Using PET-OMat-S in UPET, we calculate the maximum zone-centre phonon frequency without LO shift of one candidate after another from 14 crystals of space group Fm-3m until one comes within 30 cm⁻¹ of 797 cm⁻¹.

The table below gives the mean atomic mass of each candidate, which is known in advance.

| candidate | mean atomic mass (u) |
|---|---|
| ZrC12 | 18 |
| Co7W | 75 |
| Ni3Ag | 71 |
| Sr2ZrSnO6 | 48 |
| CoW3 | 153 |
| GaPb3 | 173 |
| MnFePd6 | 94 |
| Ir7W | 191 |
| Rh7W | 113 |
| Ca6SiBiN2 | 51 |
| Sc2MnFeO6 | 30 |
| Rb2HfCl6 | 62 |
| InAu6Sn | 177 |
| Ba2TiMoO6 | 51 |

Earlier results for crystals of space group Fm-3m show that those with a higher mean atomic mass mostly have a lower maximum zone-centre phonon frequency without LO shift. This guides the choice of the next candidate.

We start with Ca6SiBiN2. Its maximum zone-centre phonon frequency without LO shift is 392 cm⁻¹. Since the value falls short of the target, the next candidate should have a lower mean atomic mass. This is ZrC12, at 18 u, which yields 1015 cm⁻¹. The last two results, taken on a straight line, point to a mean atomic mass of about 30 u. We therefore take Sc2MnFeO6, whose mean atomic mass of 30 u is nearest, and obtain 796 cm⁻¹. This is the crystal that was sought, so the search stops after three runs.